Here I determine the biaxial strain in the (001) plane at which Sn4PbS5 (I4/mmm) reaches a mean nearest-neighbour distance of 2.8410 Å, within 0.0004 Å, by calculation with r2SCAN in VASP 6.6.1. I can only carry out calculations at -1.5, -0.75, 0, +0.75 and +1.5 % and at no other setting.

I start at 0 %, which gives 2.8403 Å. So far the value is too low. From physics, stretching a crystal usually moves its atoms apart. I therefore continue with +0.75 %, and the result is 2.8422 Å. Since 0 % and +0.75 % are adjacent settings whose results straddle the target of 2.8410 Å, and both fall outside the tolerance, no setting succeeds. I report 0 % as the closest, with 2.8403 Å, and an interpolated estimate of about +0.28 %.